To find out which biaxial strain in the (010) plane gives Si6Ge3Sn3N16 (P1) a volume per atom of 12.36 Å³, within 0.02 Å³, we carry out a series of PET-OMat-S+D3(BJ) calculations in UPET 0.3.1. Calculations are available only at the following settings: -2.25, -1.5, -0.75 and 0 %.

We begin at -0.75 % and obtain 12.24 Å³. The value so far is too low. Since stretching a crystal usually gives it more volume, the next setting to try is 0 %, which gives 12.35 Å³. That is close enough to the target of 12.36 Å³, and the search stops.